### Finding the right pressure for a target density of SiH9C3Cl (P2_1/m)

The question here: at what pressure does the density of SiH9C3Cl (P2_1/m) reach 1.29 g/cm³, within 0.01 g/cm³? We answer it with PET-OMat-S+D3(BJ) calculations in UPET. In this set of calculations, runs are possible at 0, 0.5, 1 and 1.5 GPa and nowhere in between.

Our first calculation is at 0 GPa, and it gives 1.19 g/cm³.

We are too low at the moment. Recall that pressure raises the density. Following that, we try 0.5 GPa next, which gives 1.26 g/cm³.

Still short of the target, so we push on to 1.5 GPa, which gives 1.35 g/cm³.

The last two runs, joined by a straight line, point to roughly 0.83 GPa. We take 1 GPa, the nearest option, which gives 1.31 g/cm³.

The target of 1.29 g/cm³ lies between the results for 0.5 GPa and 1 GPa, but neither is within the tolerance. The closest is 1 GPa, with 1.31 g/cm³. A straight line between the two results would reach the target at about 0.80 GPa.